This page records a search for the pressure that brings the minimum direct gap of Ti2O3 (R-3m) to 0.529 eV (tolerance 0.005 eV), using WC as implemented in FLEUR. All calculations start from structures relaxed with PBE. Results can be obtained at 0, 1.5, 3 and 6 GPa, but not at intermediate or further settings.

The value obtained at 0 GPa, the starting point, is 0.542 eV. The value from the first run, taken at an end of the range, was too high. Since the search cannot go further in that direction, it proceeds to 3 GPa, where the value is 0.493 eV.

The last two runs, joined by a straight line, point to approximately 0.8 GPa. At 1.5 GPa, the closest available setting, the value is 0.517 eV. The target of 0.529 eV lies between the results for 0 GPa and 1.5 GPa, which are neighbouring settings, but neither result falls within the tolerance. The closer of the two is 1.5 GPa, with 0.517 eV. Linear interpolation between the two results places the target at about 0.8 GPa.